This study searches for the biaxial strain in the (100) plane that brings the strain normal to the plane of SrFeCO2 (P4/mmm) to 2.094 %, to within 0.200 %, using PBEsol calculations in GPAW 26.7.0. Only the settings -2.4, -1.2, +1.2 and +2.4 % were available for the runs.

We start at -1.2 %, where the calculation yields 0.980 %. At this point the result is too low. It is known that a crystal that is stretched in a plane usually gets thinner across it. This points the search toward -2.4 %, where the value is 1.980 %. The result lies within the tolerance, and the search is complete after two runs.